# Si (P6_3/mmc): volume per atom against biaxial strain in the (10-10) plane

For Si (P6_3/mmc), the volume per atom should be 20.56 Å³, within 0.03 Å³. Which biaxial strain in the (10-10) plane gives this? PBE calculations in GPAW are used to find out. The available settings are -1, -0.5, 0, +0.5 and +1 %, and no others.

The first run is at 0 %. It gives 20.50 Å³. So far the value is too low. Since stretching a crystal usually gives it more volume, we move to +1 %. The result is 20.82 Å³. The results at 0 % and +1 % bracket the target. The next run is at +0.5 %, which lies in between. It gives 20.66 Å³. The results for 0 % and +0.5 % bracket 20.56 Å³. Both miss the tolerance. We report 0 % as the closest, with 20.50 Å³. A straight line through the two results gives about +0.19 % for the target.